# A survey of crystals of space group P-3m1 in search of a wanted elastic constant C33

To find a crystal among 13 crystals of space group P-3m1 whose elastic constant C33 is 112.0 GPa, within 20.0 GPa, we run SevenNet-0 calculations in SevenNet 0.13.0 for one candidate at a time.

Earlier calculations give the mean nearest-neighbour distance for every candidate, as listed in the following table.

| candidate | mean nearest-neighbour distance (Å) |
|---|---|
| CrPdSb2 | 2.764 |
| Zr2HfN3 | 2.279 |
| ScGaAu2O4 | 2.073 |
| HfTaC2 | 2.293 |
| ScGaAu2S4 | 2.379 |
| BaSr2Nb3O9 | 2.217 |
| ScGaCu2O4 | 1.907 |
| ScGaAu2Se4 | 2.495 |
| ZrHfN2 | 2.278 |
| Ni2IrSi6 | 2.348 |
| ZnNiTe2 | 2.676 |
| Ti2MoN3 | 2.128 |
| Mg3P2 | 2.588 |

For crystals of space group P-3m1, a larger mean nearest-neighbour distance mostly goes with a lower elastic constant C33, as earlier results show. We use this to choose among the candidates. Starting with ScGaAu2S4, we obtain 236.2 GPa. Being above the target, this points to a larger mean nearest-neighbour distance, so we try Mg3P2 at 2.588 Å. It yields 101.2 GPa. This crystal is the one we were looking for, found after two runs.